**Searching over the pressure for a wanted volume per atom of H4C4NO (C2/c)**

Which pressure gives H4C4NO (C2/c) a volume per atom of 7.70 Å³? A result within 0.07 Å³ counts as a hit. Runs are made with rVV10 in the unnamed plane-wave code. The calculations can be done only at 0, 1.5, 3 and 4.5 GPa.

At 0 GPa, the first run gives 9.04 Å³. The last result was too high. The next step follows from the fact that pressure lowers the volume per atom. We therefore try 1.5 GPa. The run gives 8.38 Å³. The last two runs give a linear estimate of about 3.0 GPa. The nearest available setting is 3 GPa. There we get 7.98 Å³. A straight line through the last two runs reaches the target at about 4.0 GPa. The nearest available setting is 4.5 GPa. It gives 7.68 Å³. This value is close enough to the target. No further runs are needed.